At which pressure does the lattice parameter c of Si5Ge4C3 (P3m1) come to 17.37 Å, within 0.01 Å? Calculations with r2SCAN+D3(BJ) in VASP are used to answer this. Calculations are available only at the following settings: 0, 2, 4 and 6 GPa.

The search begins at 0 GPa, which gives 17.57 Å. The next run uses 2 GPa and gives 17.50 Å. This choice follows from the value so far being too high, since pressure usually shortens the lattice parameters. A linear estimate from the last two runs puts the target at about 5.7 GPa. The closest setting available is 6 GPa, and it gives 17.37 Å. At 6 GPa, with 17.37 Å, the target of 17.37 Å is met after three runs.